**A search of gold-doped crystals that contain selenium for a specified change in volume per atom**

We sought, among 12 gold-doped crystals that contain selenium, a crystal with a change in volume per atom of -1.20 % to within 0.09 %. Candidates were calculated one after another with PBEsol using the unnamed plane-wave code.

As a starting point, the table below lists the distance to the site's neighbours of each candidate as obtained in earlier calculations.

```
candidate	crystal structure	defect	mean distance to neighbours (Å)
ZnCu2SiSe4	I-4	Au-doped, cell of 32 atoms	2.53
CdSe	zinc blende	Au-doped, cell of 32 atoms	2.56
PdSe	P4_2/m	Au-doped, cell of 32 atoms	2.50
Cu2ZnSnSe4	I-42m	Au-doped, cell of 32 atoms	2.55
HgSn2Pb3Se6	P-1	Au-doped, cell of 36 atoms	2.93
InCuSe2	I-42d	Au-doped, cell of 32 atoms	2.55
SnPb4Se5	R-3m	Au-doped, cell of 30 atoms	2.91
Mg2CdSeS2	Cmc2_1	Au-doped, cell of 36 atoms	2.52
Zn2Cd2SeS3	R3m	Au-doped, cell of 48 atoms	2.45
CuAgHgSiSe4	I-4	Au-doped, cell of 32 atoms	2.59
Cd6Se5S	R3	Au-doped, cell of 24 atoms	2.55
Sn2Pb4Te5Se	P3m1	Au-doped, cell of 36 atoms	3.02
```

Among gold-doped crystals that contain selenium, a larger distance to the site's neighbours has mostly been found together with a smaller change in volume per atom in earlier results, and the selection of candidates was guided accordingly. The first candidate, Au-doped CdSe, gives a change in volume per atom of -0.76 %. To lower the result, we selected a crystal with a larger distance to the site's neighbours: Au-doped CuAgHgSiSe4, at 2.59 Å. Its calculation yields -1.00 %. The value lies above the target. The next candidate, Au-doped HgSn2Pb3Se6, has a larger distance to the site's neighbours of 2.93 Å and gives -1.13 %. The result lies within the tolerance, and this crystal is therefore the one sought.